The aim is to identify, among 9 crystals that contain tellurium, a crystal with an elastic constant C33 of 115.86 GPa within 3.00 GPa, calculating the elastic constant C33 of one candidate after another with MACE-MPA-0 in MACE. The table below lists the mean nearest-neighbour distance for each candidate, taken from earlier calculations.

| candidate | structure | mean nearest-neighbour distance (Å) |
|---|---|---|
| LaCeTeO2 | I4mm | 2.5962 |
| Ga4GeSb2Te | I-42m | 2.5604 |
| MgZn2HgTe4 | P-4m2 | 2.7377 |
| Cd5TeSe4 | I-4m2 | 2.7219 |
| BeTe | wurtzite | 2.4726 |
| BaSnTeO2 | P4/mmm | 2.5789 |
| ZnBeTe2 | P3m1 | 2.5246 |
| Ba2Hf2Te3Se3 | P-6m2 | 2.9670 |
| La2MoSbTe2 | P-4m2 | 3.1093 |

Among crystals that contain tellurium, a larger mean nearest-neighbour distance has generally gone together with a lower elastic constant C33 in earlier results, which helps to decide which candidate to try.

The calculation for BaSnTeO2, the first candidate, yields an elastic constant C33 of 76.04 GPa. That is too low, so a crystal with a smaller mean nearest-neighbour distance is chosen next: ZnBeTe2, whose mean nearest-neighbour distance is 2.5246 Å. It gives 115.54 GPa. This meets the target of 115.86 GPa within the tolerance, so this crystal is the match, after two runs.